The biaxial strain in the (110) plane at which Ge (diamond) reaches a target mean nearest-neighbour distance

We sought the biaxial strain in the (110) plane at which the mean nearest-neighbour distance of Ge (diamond) reaches 2.5162 Å, within 0.0008 Å, using GFN1-xTB calculations in tblite. Calculations are available only at -1.5, 0, +1.5 and +3 %.

We started at 0 % and obtained 2.5118 Å. So far the result is too low. It is known that stretching a crystal usually moves its atoms apart. The search therefore moves to +1.5 %. There the value is 2.5146 Å. Drawing a straight line through the last two results gives about +2.4 % for the target. The closest setting available, +3 %, gave 2.5166 Å. With 2.5166 Å at +3 %, the target was reached.